**Finding a crystal with a wanted band gap among crystals of space group P-4m2**

Which of 8 crystals of space group P-4m2 has a band gap of 3.3 eV, within 0.1 eV? To find out, I calculated the band gap of the candidates one at a time with PBE+D4 in VASP 6.6.1. Earlier calculations provide the mean nearest-neighbour distance for all of the candidates, which I list here.

```json
[
  {"candidate": "InAlSb2", "mean nearest-neighbour distance (Å)": 2.7138},
  {"candidate": "AlInAs2", "mean nearest-neighbour distance (Å)": 2.5107},
  {"candidate": "GaAl3N4", "mean nearest-neighbour distance (Å)": 1.8976},
  {"candidate": "Cd2TeSe", "mean nearest-neighbour distance (Å)": 2.7063},
  {"candidate": "AlInP2", "mean nearest-neighbour distance (Å)": 2.4154},
  {"candidate": "Zn2TeSe", "mean nearest-neighbour distance (Å)": 2.5167},
  {"candidate": "Hg2TeSe", "mean nearest-neighbour distance (Å)": 2.7313},
  {"candidate": "GaInN2", "mean nearest-neighbour distance (Å)": 2.0201}
]
```

To choose the next candidate, I relied on earlier results for crystals of space group P-4m2: those with a larger mean nearest-neighbour distance mostly show a smaller band gap.

I began with AlInAs2, whose band gap came out as 0.7 eV.

Since this falls short of the target, I turned to a crystal with a smaller mean nearest-neighbour distance, namely GaAl3N4 (1.8976 Å), and obtained 3.3 eV.

The search can stop here, as this crystal matches the target value, 3.3 eV.